At what strain along [0001] under uniaxial stress does the uniaxial stress of LaAl2Ge2 (P-3m1) reach 0.780 GPa, to within 0.200 GPa? We answer this with PBE calculations in CP2K. Calculations are available only at -2, -1, +1 and +2 %, so the answer has to be one of these settings.

Starting at −2 %, we find −1.703 GPa. Because more stretching needs more tensile stress and the current value is too low, the search moves to −1 %. The result there is −0.844 GPa. The linear estimate from the last two runs is about +0.9 %. The nearest setting we can use is +1 %, giving 0.807 GPa. We have thus reached 0.780 GPa within the tolerance, and the search finishes here.